Which biaxial strain in the (10-10) plane gives LaSc2GaO6 (R3) a band gap of 4.16 eV, within 0.01 eV, is determined here by calculations with PBE in VASP 6.6.1. Runs could be performed at -3.6, -2.4, -1.2 and 0 % and at no other settings.

To begin with, a run at 0 % gives 4.29 eV. With the first run placed at the extreme end of the range and its result too high, the search could only move in one direction. -2.4 % was therefore tried next, giving 4.24 eV. Continuing in the same direction to -3.6 % gives 4.16 eV, since the last step did not go far enough. Since this is within the tolerance of the target value, the search was complete after three runs.